PdPt3 (Cmmm): strain along [100] under uniaxial stress required for a target transverse strain

Search over the strain along [100] under uniaxial stress for PdPt3 (Cmmm), target transverse strain -0.43 %, tolerance 0.05 %. Method CHGNet 0.3.0, program the chgnet package. Settings that can be run are limited to -1, -0.5, +0.5 and +1 %.

Starting at -0.5 %, the result is 0.22 %.

With the value too high, +0.5 % is taken next, since a crystal that is stretched in one direction usually shrinks across it. Obtained: -0.23 %.

Straight-line estimate: +0.94 %. Next run at the nearest available setting, +1 %. Result -0.44 %.

The target was -0.43 %, and this result is within tolerance. Done.

Each of the runs above appears in the following table, earliest first.

| strain (%) | transverse strain (%) |
|---|---|
| -0.5 | 0.22 |
| 0.5 | -0.23 |
| 1 | -0.44 |